Search over biaxial strain in the (001) plane for a prescribed strain normal to the plane of Si2GeSn3N8 (Pm)

Calculations with PBE in VASP 6.6.1 are carried out at several settings of biaxial strain in the (001) plane in order to determine where the strain normal to the plane of Si2GeSn3N8 (Pm) reaches −1.7 %, within 0.2 %. Runs can be carried out at -2, -1, +1 and +2 % only.

An initial calculation at −2 % yields 1.5 %. With the value too high, the relation that a crystal that is stretched in a plane usually gets thinner across it determines the side on which to continue. The run at −1 % returns 0.8 %.

A linear estimate based on the last two results places the target near +2.6 %. The run is made at the closest available setting, +2 %, and yields −1.7 %. The result matches the target within the tolerance, and the workflow stops after three runs.